Using rMS-RPBEl in VASP, we calculate the density of states near the Fermi level of 10 crystals that contain carbon one by one until a value of 0.507 states/eV per atom, within 0.020 states/eV per atom, is found. The geometries were taken from a preceding relaxation with r2SCAN. As a guide, the known values of the mean atomic mass are listed below for each candidate.

| candidate | structure | mean atomic mass (u) |
|---|---|---|
| TaNb2CN2 | Amm2 | 68 |
| TaW2CN2 | Amm2 | 98 |
| TiW2CN2 | Amm2 | 76 |
| Ta4NbC4 | I4/m | 96 |
| Nb2WCN2 | Amm2 | 68 |
| Ta2Nb2VC5 | R3m | 66 |
| VW2CN2 | Amm2 | 76 |
| Nb2VCN2 | Amm2 | 46 |
| TiNb2CN2 | Amm2 | 46 |
| NbW2CN2 | Amm2 | 83 |

The choice of the next candidate follows a tendency seen in earlier results for crystals that contain carbon, where a higher mean atomic mass mostly goes with a lower density of states near the Fermi level. The search begins with Nb2WCN2. Its density of states near the Fermi level is 0.112 states/eV per atom. Since the result is too low, the next candidate should have a lower mean atomic mass. We choose Nb2VCN2, with 46 u, and obtain 0.502 states/eV per atom. Nb2VCN2 meets the target with 0.502 states/eV per atom, after two runs.